## The search for a specified minimum direct gap among crystals of four elements

We look among 11 crystals of four elements for one with a minimum direct gap of 1.98 eV, within 0.09 eV. The candidates are calculated one after the other with WC, using GPAW. Before these calculations, the structures were relaxed with r2SCAN. The table below gives the mean atomic mass of each candidate, which is known in advance.

| candidate | mean atomic mass (u) |
|---|---|
| Si2GeSnO8 (Imm2) | 31.3 |
| KScSn2O6 (Amm2) | 41.7 |
| Al2SiGeO7 (Cm) | 24.2 |
| K2TaNbO6 (Cm) | 44.8 |
| Ba2TlPCl2 (P-6m2) | 96.8 |
| Zr2TiGeO8 (Cm) | 35.9 |
| Ca2TiSnO6 (Fm-3m) | 34.3 |
| Cd4Si3GeN8 (P1) | 44.9 |
| BaSrTi2O6 (Amm2) | 41.7 |
| AlGa3InN5 (Cm) | 42.1 |
| InAgW2O8 (P2/c) | 59.9 |

Among crystals of four elements, a higher mean atomic mass has mostly gone together with a smaller minimum direct gap in earlier results, and this is used to choose among the candidates.

For the first candidate, Ba2TlPCl2, the minimum direct gap comes out at 0.61 eV.

As the result lies below the target, the next choice is InAgW2O8, with a lower mean atomic mass of 59.9 u. It gives 2.04 eV.

This crystal meets the requirement, and the search is complete.